### Which biaxial strain in the (001) plane gives TaSbO5 (Pm) the right density

At which biaxial strain in the (001) plane does TaSbO5 (Pm) reach a density of 6.974 g/cm³, within 0.030 g/cm³? We answer that by running PBEsol calculations in VASP. The runs are limited to -4.5, -3, -1.5 and 0 %, with nothing in between.

Our first run is at 0 %, and it comes out at 6.586 g/cm³.

So far the result is too low. The physics helps here: stretching a crystal usually lowers its density. Following that, we pick −3 %, which comes out at 6.961 g/cm³. That's within the tolerance of the target, so we can stop here.